The search covers 8 crystals that contain neodymium, and ends when a candidate with a net spin moment per atom of 0.41 μB, within 0.05 μB, is found. Each PBE calculation is done in VASP 6.6.1. For reference, the table below lists the mean nearest-neighbour distance of every candidate from previous calculations.

```
candidate          mean nearest-neighbour distance (Å)
NdGa (Cmcm)                                       2.91
NdNi2Ge2 (I4/mmm)                                 2.55
NdFe3B4 (Pm)                                      1.99
Nd2Zn3Tl3 (Pmmm)                                  3.21
NdSn2Pb (P4/mmm)                                  3.41
LaNd (R-3m)                                       3.68
NdFeCuSi3 (P-6m2)                                 2.53
LaNdCuO4 (I4mm)                                   2.19
```

The choice is guided by earlier results for crystals that contain neodymium: in these, the net spin moment per atom is mostly larger where the mean nearest-neighbour distance is larger.

The search starts with NdGa, which gives 1.83 μB.

This is too high, so a crystal with a smaller mean nearest-neighbour distance is tried next: LaNdCuO4, whose mean nearest-neighbour distance is 2.19 Å. It gives 0.40 μB.

This is the crystal that matches 0.41 μB, so the search finishes here.